We look for the biaxial strain in the (11-20) plane at which BP (wurtzite) has a mean nearest-neighbour distance of 1.9516 Å. A difference of 0.0008 Å is allowed. The runs use MACE-MPA-0+D3(BJ) in MACE 0.3.16. We can only run the calculation at 0, +0.8, +1.6 and +2.4 %. No other settings are available.

The first setting is 0 %. It gives 1.9499 Å. So far the result is too low. Because stretching a crystal usually moves its atoms apart, the next setting is +1.6 %. It gives 1.9576 Å. The target lies between the results at 0 % and +1.6 %. So we try +0.8 %, which lies between them. It gives 1.9537 Å. So none of the available settings works. The results for the neighbours 0 % and +0.8 % enclose 1.9516 Å, yet both lie outside the tolerance. The nearer one is 0 %, with 1.9499 Å. A straight line through both results reaches 1.9516 Å near +0.36 %.